The question was which of 10 crystals of four elements came to an effective electron mass of 0.665 mₑ, within 0.020 mₑ. Candidates were calculated one after the other with PBE in GPAW. Structures used here came from an earlier relaxation with r2SCAN. The table below records the minimum direct gap of the candidates, taken from earlier calculations.

| candidate | minimum direct gap (eV) |
|---|---|
| AlCdS2Cl (P2/m) | 1.6 |
| Zn2Cd3HgTe6 (Cm) | 0.4 |
| HfSnTe2Se2 (C2) | 0.4 |
| GaCdS2Cl (P2/m) | 0.8 |
| Ba2TiPbO6 (P4/mmm) | 1.3 |
| InCdS2Cl (P2/m) | 0.8 |
| CaZrAl2O6 (P4/mmm) | 2.4 |
| SrCaTi2O6 (Amm2) | 2.5 |
| Ba3SrSn2O8 (Amm2) | 2.8 |
| MgTi2ZnO6 (C2/c) | 3.6 |

Among crystals of four elements, a larger minimum direct gap had mostly gone with a larger effective electron mass in earlier results. The search was steered by this. First candidate: InCdS2Cl. Its effective electron mass came out as 0.194 mₑ. Result too low. Moved to a larger minimum direct gap with AlCdS2Cl (1.6 eV): 0.255 mₑ. Too low, so a crystal with a larger minimum direct gap was taken next: CaZrAl2O6 (minimum direct gap 2.4 eV). It gave 0.609 mₑ. The last two results, joined by a straight line, placed the target near a minimum direct gap of 2.5 eV. The nearest candidate left, SrCaTi2O6 at 2.5 eV, was run next and gave 0.656 mₑ. Its result lay within the tolerance, so this was the crystal looked for. The search ended after four runs.